Among 13 crystals that contain antimony, we want one whose maximum zone-centre phonon frequency without LO shift is 483 cm⁻¹, within 20 cm⁻¹. The maximum zone-centre phonon frequency without LO shift comes from PBEsol calculations in VASP 6.6.1, one crystal at a time.

The table below shows the mean nearest-neighbour distance for each candidate. These values come from earlier calculations.

| candidate | mean nearest-neighbour distance (Å) |
|---|---|
| Al2GaSbAs2 (P3m1) | 2.49 |
| In4SbAs3 (I-42m) | 2.66 |
| PtReSb (half-Heusler) | 2.67 |
| InNi2Sb (Pmn2_1) | 2.56 |
| GaBSb2 (P3m1) | 2.38 |
| AlSb2P2N (P3m1) | 2.34 |
| BaCaSb4O12 (P-31m) | 2.07 |
| AlGaSbN (Pmm2) | 2.14 |
| Al3InSb2As2 (P-4m2) | 2.58 |
| BaSrScSbO6 (R3) | 2.14 |
| Al3BSb4 (P-4m2) | 2.55 |
| AlB2SbP2 (I-4m2) | 2.13 |
| Li3Sb (P4/mmm) | 2.93 |

Earlier results for crystals that contain antimony show a pattern. Those with a larger mean nearest-neighbour distance mostly have a lower maximum zone-centre phonon frequency without LO shift. This guides our choice.

1. First we calculate Li3Sb. Its maximum zone-centre phonon frequency without LO shift is 373 cm⁻¹.
2. The result is too low, so we go to a smaller mean nearest-neighbour distance. The next candidate is PtReSb (mean nearest-neighbour distance 2.67 Å). We get 159 cm⁻¹.
3. With PtReSb, we are further from the target than before. The rule of thumb is not exact, and the mean nearest-neighbour distance is not the whole story. We continue. Since the value falls short of the target, the next candidate should have a smaller mean nearest-neighbour distance. I chose AlSb2P2N (2.34 Å) and obtained 486 cm⁻¹.

So this crystal is the one we wanted. We stop.